### Crystals that contain gallium: selection by Grüneisen parameter

The aim is to find, among 14 crystals that contain gallium, one with a Grüneisen parameter of 1.46 to within 0.05. Candidates are calculated one after another using PBEsol in VASP. The following table lists the shear modulus of each candidate, known from earlier calculations.

| candidate | structure | shear modulus (GPa) |
|---|---|---|
| Ga2InN3 | P3m1 | 80 |
| GaAuO2 | P6_3/mmc | 59 |
| Ga4AsP3 | P-43m | 51 |
| GaIn3As3P | R3m | 29 |
| GaAgSe2 | I-42d | 19 |
| AlGa2SbAs2 | I-4m2 | 37 |
| GaRh | P2_13 | 75 |
| Ga3AsP2 | I-4m2 | 50 |
| LiGaO2 | R-3m | 81 |
| GaInCdTe4 | I-4 | 16 |
| YGa | Cmcm | 46 |
| Al2GaN3 | P-3m1 | 193 |
| Ga3SbAs2 | I-4m2 | 37 |
| GaInO2 | R-3m | 75 |

Guided by earlier results for crystals that contain gallium, in which a higher shear modulus mostly came with a larger Grüneisen parameter, the search picks its candidates accordingly. First in line is LiGaO2. Its calculated Grüneisen parameter is 1.59. Since the result exceeds the target, the next candidate is GaRh, with a lower shear modulus of 75 GPa. Its result is 2.01. Against expectation from the shear modulus, the value for GaRh lies further from the target. Other factors evidently play a part, and the search continues. Because the last result is too high, GaIn3As3P is chosen next for its lower shear modulus, 29 GPa. It yields 0.65. According to a linear estimate from the last two results, the target corresponds to a shear modulus of about 56 GPa. The nearest remaining candidate is GaAuO2, at 59 GPa, which yields 1.43. With this value inside the tolerance, the search is complete after four runs.